Among 12 crystals of space group R-3m, one with a formation energy of -0.509 eV/atom, within 0.080 eV/atom, was searched for by calculating candidates one by one with PBE in VASP 6.6.1.

Already known for all candidates, the mean atomic mass is shown below.

```
candidate,mean atomic mass (u)
MgSn3S4,63.6
Tb2Cr15Ir2,78.0
CaMgS2,32.1
GeBi2Te2S2,115.7
Mn4Ga3Co8Ge,60.8
YSc2Ga2N5,38.8
Ag3Au,130.1
Sn4BiSb3O14,57.9
Y2Sc3N5,38.3
Ta2Co3Ag,107.8
Tb4Mn3C6,67.1
TiNbAl2Ni4,53.7
```

Earlier results for crystals of space group R-3m show that those with a higher mean atomic mass mostly have a higher formation energy, and this trend guided the choice of candidates.

The first candidate, Ta2Co3Ag, gives a formation energy of 0.155 eV/atom. Being too high, the value calls for a lower mean atomic mass. For Tb2Cr15Ir2, with 78.0 u, the result is 0.161 eV/atom. Against the expected trend, Tb2Cr15Ir2 moved the result further from the target. Since the mean atomic mass does not account for everything, we continued. Next, TiNbAl2Ni4 was chosen for its lower mean atomic mass of 53.7 u, since the previous value was too high. It yields -0.537 eV/atom. Since its value matches the target of -0.509 eV/atom within the tolerance, this crystal is the one that was looked for.